The aim here is to find the thickness of a film with (100) faces at which Si3C (Fmm2) has a surface energy of 1.214 J/m², to within 0.010 J/m². The runs were done with PBE in VASP. Calculations are available only at the following settings: 5.1, 6.8, 8.5 and 10.2 Å.

The first run, at 10.2 Å, gives 1.104 J/m². The first run sat at one end of the available settings and its value came out too low. That leaves only the settings on one side, so the next run uses 8.5 Å, which gives 1.160 J/m². Still short of the target, though in the right direction. A run further along, at 6.8 Å, yields 1.218 J/m². That is close enough to the target of 1.214 J/m², and the search ends.